Our question concerns Si2GeN4 (Pm): which strain along [001] under uniaxial stress yields a minimum direct gap of 4.162 eV within 0.010 eV? We proceed by running GFN1-xTB calculations in tblite. Calculations are available only at -3, -2, -1 and 0 %, so the answer has to be one of these settings.

We begin at 0 % and obtain 3.961 eV.

The first run used a setting at the end of the available range, and its result was too low. Only settings on one side therefore remain, and the next to try is −1 %, which gives 4.069 eV.

From a straight line through the two latest points, the target should lie at roughly −1.9 %. A run at −2 %, the nearest setting to this, yields 4.156 eV.

That is close enough to 4.162 eV, and the search stops after three runs.